The aim was to find the share of Si replaced by Ge at which the density of Si3N4 (I-43d) reached 3.8 g/cm³, within 0.1 g/cm³. This was determined by calculations with PBE in Quantum ESPRESSO. Calculations could be carried out only at 0, 16.7, 66.7, 83.3 and 100 %.

The first run, at 0 %, gave 3.4 g/cm³.

The value from the first run was too low, and that run had already used a setting at the limit of the range. This left settings on one side only. The run with 16.7 % gave 3.8 g/cm³. This met the tolerance, and the search stopped after two runs.